Among 10 crystals of space group Fd-3m, we look for a density of states near the Fermi level of 0.534 states/eV per atom, within 0.040 states/eV per atom. Calculations with PBEsol in GPAW 26.7.0 test the candidates one after another.

From earlier calculations, we already have the mean nearest-neighbour distance for each candidate:

```
candidate  mean nearest-neighbour distance (Å)
Co                                       2.405
AlCu                                     2.598
KFeO2                                    2.206
LiAl                                     2.745
FeRu                                     2.583
AlAu                                     2.805
AlAg                                     2.790
LiCd                                     2.856
LiTl                                     3.020
NaTl                                     3.225
```

Among crystals of space group Fd-3m, a larger mean nearest-neighbour distance mostly goes with a lower density of states near the Fermi level. Earlier results show this. We use it to pick the next candidate.

Candidate one is LiTl. Its calculated density of states near the Fermi level is 0.295 states/eV per atom.

Below target, so the search turns to a smaller mean nearest-neighbour distance. LiCd has 2.856 Å and gives 0.323 states/eV per atom.

The value is below the target. Next is AlCu, with a smaller mean nearest-neighbour distance of 2.598 Å. It gives 0.413 states/eV per atom.

A straight line through the last two results puts the target at a mean nearest-neighbour distance of about 2.251 Å. Of those left, KFeO2 comes nearest, at 2.206 Å. It gives 0.551 states/eV per atom.

Close enough. This is the crystal with a result near 0.534 states/eV per atom, and no more candidates are needed.